At which biaxial strain in the (0001) plane does the volume per atom of Co3RuSi3Ge (R3) reach 11.729 Å³, within 0.020 Å³? Calculations with PBEsol in Quantum ESPRESSO 7.5 answer this. Runs are possible only at -1.5, -0.75, 0, +0.75 and +1.5 %.

Starting at 0 %, the result is 11.538 Å³.

The current value is too low. Since stretching a crystal usually gives it more volume, the next run uses +1.5 %, which gives 11.739 Å³. That is close enough to 11.729 Å³, and no further runs are made.